To find the biaxial strain in the (0001) plane that gives ZrTiS4 (P-3m1) an in-plane stress of -4.21 GPa within 0.40 GPa, I ran PBE+D3(BJ) calculations in GPAW. The setup allows runs at -2.4, -1.2, +1.2 and +2.4 % and at no other settings.

At -1.2 %, the first run gives -2.10 GPa. The value so far is too high. Since more stretching needs more tensile stress, the next run was -2.4 %, which gave -4.13 GPa. That is close enough to -4.21 GPa, so no further runs are needed.